Sought is a crystal among 11 crystals of space group R3 whose formation energy lies within 0.1000 eV/atom of -2.4086 eV/atom. Calculations use PBEsol in VASP, one candidate after another.

The volume per atom of each candidate is known from earlier calculations:

\begin{tabular}{lr}
\hline
candidate & volume per atom (Å³) \\
\hline
Mg3Zn3Se2S4 & 22.0 \\
Ta3Nb3GaPt & 16.9 \\
CaZn5O6 & 12.5 \\
Ni3SeS & 13.6 \\
K2Li2Ta3NbO12 & 12.3 \\
AlGa2N3 & 11.1 \\
Co3Si4Ge & 12.0 \\
Al3InO6 & 9.5 \\
Li2TaPO6 & 8.9 \\
GeSb2O6 & 13.5 \\
Hg3SeS2 & 26.7 \\
\hline
\end{tabular}

To choose the next candidate, use the trend seen earlier for crystals of space group R3: those with a larger volume per atom mostly have a higher formation energy.

First comes Mg3Zn3Se2S4. Its formation energy is -1.0529 eV/atom.

Above the target: a smaller volume per atom is needed, and Ni3SeS, at 13.6 Å³, gives -0.3885 eV/atom.

With Ni3SeS, the result moved away from the target, which the rule of thumb did not predict. Volume per atom is not everything, and the search continues. Since the value is too high, the search moves to a smaller volume per atom. The choice is Li2TaPO6 (8.9 Å³), which gives -2.4419 eV/atom.

Since this result meets the target within the tolerance, this crystal is the answer.